## The Young's modulus of crystals of space group P2_1/m and the search for a prescribed value

It is asked which of 12 crystals of space group P2_1/m has a Young's modulus of 45.00 GPa, within 8.00 GPa. The Young's modulus is calculated with PET-MAD-S 1.6 in UPET 0.3.1 for one candidate at a time.

The table below lists the volume per atom of the candidates, as obtained in earlier calculations.

```
candidate  volume per atom (Å³)
Ba2HI2F                   29.10
CuAu2Sn                   17.84
HfTiGe2                   17.16
ZrVSi2                    15.33
Th2BrN2Cl                 20.59
Al2AsP                    22.45
SiSn2N4                   14.45
Hf2SiSn                   19.72
ZrTaSi2                   16.20
CuPd2Sn                   15.50
HfTaSi4                   15.32
Ge2SnN4                   13.74
```

The selection makes use of the observation, from earlier results for crystals of space group P2_1/m, that a larger volume per atom is mostly accompanied by a lower Young's modulus.

1. The first candidate is SiSn2N4, for which a Young's modulus of 128.94 GPa is obtained.
2. A crystal with a larger volume per atom is needed because the last value is too high. The choice falls on Th2BrN2Cl (volume per atom 20.59 Å³), which gives 101.72 GPa.
3. Since the value exceeds the target, a candidate with a larger volume per atom is chosen, namely Al2AsP (22.45 Å³). The calculation yields 98.68 GPa.
4. This result is too high, so a crystal with a larger volume per atom is taken next: Ba2HI2F, with a volume per atom of 29.10 Å³. It gives 39.41 GPa.

Since this value lies within the tolerance, the crystal is identified as the one that was sought, four runs having been made in all.